## Which of the crystals that contain bismuth has the volume per atom we are after?

We have 12 crystals that contain bismuth and want the one with a volume per atom of 18.53 Å³, allowing 0.70 Å³. The volume per atom is calculated with PBE in the unnamed code for one candidate at a time.

Each candidate comes with a known mean atomic mass, shown in this table.

| candidate | mean atomic mass (u) |
|---|---|
| BiTe3 (Cu3Au type) | 148 |
| Bi2Te (P42_12) | 182 |
| AlBiO4 (P6/mmm) | 50 |
| Cu2BiS2 (I4/mmm) | 80 |
| BiFeO3 (R3c) | 63 |
| KBaCeBiO6 (F-43m) | 62 |
| BeBi3 (Cu3Au type) | 159 |
| Al3BiO (P4/mmm) | 61 |
| Na3AuBi (Pm-3m) | 95 |
| Al3BiO (P6/mmm) | 61 |
| AuBi (zinc blende) | 203 |
| BiH (I4/mmm) | 105 |

To choose the next candidate, we use a trend seen in earlier results for crystals that contain bismuth: those with a higher mean atomic mass mostly have a larger volume per atom.

1. We start with BiFeO3. Its volume per atom is 12.96 Å³.
2. We need a higher result, which points to a higher mean atomic mass. Na3AuBi, with 95 u, gives 32.94 Å³.
3. Drawing a straight line through the last two points, we expect the target at a mean atomic mass of about 72 u. We pick Cu2BiS2, whose mean atomic mass of 80 u is nearest, and get 18.14 Å³.

The calculation for Cu2BiS2 gives 18.14 Å³, which meets the target. We needed three runs.